This part of the report searches for the biaxial strain in the (001) plane that gives Ba2Sb2O5 (P2_1/c) a density of 6.02 g/cm³, within 0.02 g/cm³, based on calculations with PBE in VASP. Only the settings -1, 0, +1 and +2 % were available for the runs.

The first run, at 0 %, gives 5.97 g/cm³. It is known that stretching a crystal usually lowers its density. As the current value was too low, this pointed towards −1 %, and that run returned 6.05 g/cm³. Neither −1 % nor 0 % meets the tolerance, although the target of 6.02 g/cm³ lies between their results and the two settings are neighbours. The closest result is 6.05 g/cm³, from −1 %. Drawing a straight line between both results gives about −0.6 % for the target.